Finding a crystal with a chosen work function among films that contain silicon

The task is to find, among 10 films that contain silicon, a crystal with a work function of 3.3 eV to within 0.1 eV. Each candidate is calculated in turn with PBEsol in the unnamed plane-wave code. The candidates and their mean nearest-neighbour distances, known from earlier calculations, are listed below.

| candidate | crystal structure | film | mean nearest-neighbour distance (Å) |
|---|---|---|---|
| TiIrSi2(100) | Pmn2_1 | 5.9 Å | 2.4520 |
| Hf13Ta2Si10(101) | – | 8 Å, Ta at the surface | 2.5827 |
| LaSi(010) | Pnma | 5.9 Å | 2.7528 |
| Nb3Si3SnAs2(100) | – | 10 Å, Sn at the surface | 2.5806 |
| TiPtSi(010) | Pnma | 3.8 Å | 2.4941 |
| Si5C3(11-20) | P3m1 | 7.9 Å | 1.8429 |
| NbWSi(001) | – | 10 Å, Si at the surface | 2.6095 |
| Pt4SiGe(100) | C2/m | 10.0 Å | 2.4102 |
| HfPtSi(001) | Pnma | 7.5 Å | 2.5408 |
| PtIrSiGe(110) | Pmc2_1 | 9.3 Å | 2.4126 |

Among films that contain silicon, a larger mean nearest-neighbour distance has mostly gone with a smaller work function in earlier results, which helped direct the search.

The first calculation, for TiIrSi2(100), yields 4.7 eV. With the result too high, the search moves to LaSi(010), whose mean nearest-neighbour distance of 2.7528 Å is larger, and obtains 3.1 eV. A straight line through the last two results puts the target at a mean nearest-neighbour distance of about 2.7152 Å. Of the remaining candidates, NbWSi(001) comes closest (2.6095 Å), and it gives 4.6 eV. Taken together, the results so far and the rule that guided the search place the wanted crystal at a mean nearest-neighbour distance between 2.6095 Å and 2.7528 Å, yet none of the candidates still untried falls in that interval. The closest result came from LaSi(010), at 3.1 eV, and the search ends here after three runs.